## Searching crystals that contain silver for a given elastic constant C44

Here 12 crystals that contain silver are searched for an elastic constant C44 of 30.6 GPa, within 1.0 GPa. MACE-MPA-0 runs in MACE take them one after another.

Known from earlier calculations, the volume per atom values of the candidates are as follows.

```json
[
  {"candidate": "LiAgB2Se4", "structure": "I-4", "volume per atom (Å³)": 18.84},
  {"candidate": "AgGaS2", "structure": "I-42d", "volume per atom (Å³)": 22.22},
  {"candidate": "InAgPb2", "structure": "P-6m2", "volume per atom (Å³)": 29.47},
  {"candidate": "InCd2Ag4Pd", "structure": "R-3m", "volume per atom (Å³)": 18.88},
  {"candidate": "InAgAuPd3", "structure": "P3m1", "volume per atom (Å³)": 17.10},
  {"candidate": "AlCuAg2", "structure": "P3m1", "volume per atom (Å³)": 15.96},
  {"candidate": "InNi2Ag", "structure": "P-6m2", "volume per atom (Å³)": 16.66},
  {"candidate": "Al2CoAg", "structure": "P3m1", "volume per atom (Å³)": 14.88},
  {"candidate": "In5Cu6Ag", "structure": "P3m1", "volume per atom (Å³)": 18.46},
  {"candidate": "Cu3Ag", "structure": "Cu3Au type", "volume per atom (Å³)": 13.58},
  {"candidate": "InCuAg", "structure": "P3m1", "volume per atom (Å³)": 17.63},
  {"candidate": "Y4GaAgHg2", "structure": "R-3m", "volume per atom (Å³)": 24.77}
]
```

Earlier results for crystals that contain silver show that a larger volume per atom mostly goes with a lower elastic constant C44. This guides the choice.

To begin, AgGaS2 was calculated. It gives 27.8 GPa.

Below target, so InCd2Ag4Pd is chosen for its smaller volume per atom of 18.88 Å³. It yields 14.3 GPa.

Against the tendency, InCd2Ag4Pd landed further from the target. Clearly volume per atom alone does not decide. To bring the value up, the next candidate has a smaller volume per atom: Al2CoAg (14.88 Å³). It returns 31.7 GPa.

The last two points suggest, on a straight line, a volume per atom of about 15.13 Å³. With 15.96 Å³, AlCuAg2 is the closest remaining choice, giving 33.5 GPa.

The rule of thumb fails for AlCuAg2, whose result drifted from the target. More than volume per atom is at work. To bring the value down, the next candidate has a larger volume per atom: InNi2Ag (16.66 Å³). It returns 30.5 GPa.

That matches 30.6 GPa within the tolerance, so this is the crystal.